So, for La2O3 (P-3m1), we're looking for the biaxial strain in the plane normal to [001] where the pressure comes out at 5.02 GPa, within 0.40 GPa. Each run is a PBEsol calculation in the unnamed plane-wave code. The runs available to us cover -3.39, -2.38, +0.13 and +1.95 %, and nothing in between.

First we try +1.95 %, which gives -2.79 GPa. So far the result is too low. We know that stretching a crystal lowers the pressure in it. That points us to -2.38 %, which comes out at 4.11 GPa. Put a straight line through the last two results and it crosses the target around -3.0 %. The closest setting on offer is -3.39 %, which gives 6.07 GPa. That leaves us with no match. The neighbours -3.39 % and -2.38 % straddle 5.02 GPa without either meeting the tolerance. Closest is -2.38 %, with 4.11 GPa. If we just draw a straight line between their results, it reaches 5.02 GPa around -2.8 %.